This search looks for the biaxial strain in the (001) plane that brings the volume per atom of GeSnSeS3 (Ima2) to 23.612 Å³ within 0.080 Å³. All runs use r2SCAN in GPAW. For now, the runs are limited to the settings -1.5, 0, +1.5 and +3 %.

Starting at −1.5 %, the calculation gives 22.058 Å³. At present the value is too low. Physics tells us that stretching a crystal usually gives it more volume, so +1.5 % comes next. Its result is 23.107 Å³. A straight line through the last two runs reaches the target at about +2.9 %. The nearest available setting is +3 %, which gives 23.666 Å³. With this result inside the tolerance, no further runs are needed.

In the table that follows, each run described so far is listed in the order in which it was made.

| strain (%) | volume per atom (Å³) |
|---|---|
| −1.5 | 22.058 |
| 1.5 | 23.107 |
| 3 | 23.666 |